**Finding a crystal with a chosen band gap among crystals that contain magnesium**

This search covers 9 crystals that contain magnesium. The target is a band gap of 2.8 eV, within 0.1 eV, calculated with PBE0@PBE in GPAW 26.7.0 for one candidate at a time. Structural relaxation had been carried out earlier with r2SCAN, not with the method of these calculations. For all candidates the mean atomic mass is known in advance, as listed here.

| candidate | mean atomic mass (u) |
|---|---|
| Mg4Si3GeN8 (P1) | 23 |
| Mg2Zn3CdO6 (Pmmm) | 38 |
| Mg3Se2S (P3m1) | 44 |
| Mg3Zn3Cd2S8 (Cmm2) | 47 |
| Mg2Zn3CdO6 (Cm) | 38 |
| Mg2Cd4Te5S (Cm) | 97 |
| Mg3Zn2CdTe6 (P31m) | 90 |
| Mg6TeSeO12 (R-3) | 27 |
| NaMgAlO3 (C2/c) | 20 |

For crystals that contain magnesium, previous results indicate that the band gap is mostly smaller where the mean atomic mass is higher. Candidates are chosen accordingly.

1. First, Mg3Se2S is calculated, giving 4.3 eV.
2. This is too high, so a crystal with a higher mean atomic mass is taken next: Mg3Zn2CdTe6, whose mean atomic mass is 90 u. It gives 2.8 eV.

This crystal is the one sought, and the search ends here.